### Searching crystals that contain zinc for a chosen minimum direct gap

Candidate by candidate, LDA calculations in FLEUR test 15 crystals that contain zinc for a minimum direct gap within 0.10 eV of 0.43 eV. The atomic positions and cell shapes are relaxed beforehand with PBEsol. We already know the mean atomic mass for all candidates. Here are the values.

| candidate | mean atomic mass (u) |
|---|---|
| Mg4ZnCdAs4 (Pm) | 57.5 |
| SrZn2P2 (P-3m1) | 56.1 |
| ZnCdSe2 (R3m) | 83.9 |
| ZnCdTe2 (P-4m2) | 108.2 |
| LuZnAgP2 (P3m1) | 82.0 |
| Zn2SeS (R3m) | 60.4 |
| MgZn3O4 (Cm) | 35.6 |
| Sr2ZnN2 (I4/mmm) | 53.7 |
| Zn2CdTe3 (I-4m2) | 104.3 |
| CaTi2ZnO6 (P4/mmm) | 29.7 |
| Mg4ZnO5 (I4/m) | 24.3 |
| Mg3ZnO4 (C2/m) | 25.3 |
| ZnBeS2 (R3m) | 34.6 |
| Mg5ZnO6 (P4/mmm) | 23.6 |
| MgZnSe2 (P3m1) | 61.9 |

For crystals that contain zinc, earlier results link the two properties in opposite directions: where the mean atomic mass is higher, the minimum direct gap is mostly smaller. That pattern steers the search.

The first candidate is CaTi2ZnO6, and its minimum direct gap comes out at 0.96 eV.

That is too high, so we pick a crystal with a higher mean atomic mass: ZnBeS2, with 34.6 u. It gives 3.11 eV.

The value for ZnBeS2 moves the wrong way. Other factors besides the mean atomic mass are at work, so we keep searching. To bring the value down, we try ZnCdSe2, with a mean atomic mass of 83.9 u, which is higher. It returns 0.49 eV.

That matches the target of 0.43 eV, and the search ends after three runs.